We want the strain along [0001] under uniaxial stress that brings the minimum direct gap of Zn2TeSe (R3m) to 1.359 eV, give or take 0.007 eV. Calculations with HSE06@PBE, run in GPAW 26.7.0, are used to find it. Before these calculations, all structures were relaxed with r2SCAN. Only 0, +1, +2 and +3 % are on offer as run settings.

The first run, at +1 %, gives 1.330 eV. As the value is too low and a single run gives no direction, the next run is at +2 %. It comes out at 1.281 eV. On a straight line through the last two results, the target would lie at about +0.4 %. The nearest setting to hand is 0 %. It gives 1.361 eV. This meets the target of 1.359 eV to within the tolerance, and the search ends.